Using PBE+D3(BJ) in VASP 6.6.1, I vary the biaxial strain in the (001) plane until the density of Sb4Se3S3 (Pm) is 5.55 g/cm³ to within 0.01 g/cm³. Runs are possible at -1.2, 0, +1.2 and +2.4 % and at no other setting.

Run 1 at 0 %: 5.48 g/cm³. Result is too low. From physics, stretching a crystal usually lowers its density. Next I ran −1.2 %, and it gave 5.55 g/cm³. Close enough to 5.55 g/cm³. Search done.